**Tuning the volume per atom of OsSbS (P2_1/c) by strain along [100] under uniaxial stress**

To establish the strain along [100] under uniaxial stress that gives OsSbS (P2_1/c) a volume per atom of 18.50 Å³, within 0.02 Å³, a series of PBEsol calculations is run in VASP 6.6.1. Calculations are available only at 0, +1.5, +3 and +4.5 %.

Starting at 0 %, the calculation gives 18.36 Å³. Because stretching a crystal usually gives it more volume, a value that is too low points to +1.5 % as the next setting. This run gives 18.51 Å³. This is within the tolerance of the target, and the search ends here. Interpolated between the calculated points, exactly 18.50 Å³ would be attained at about +1.40 %.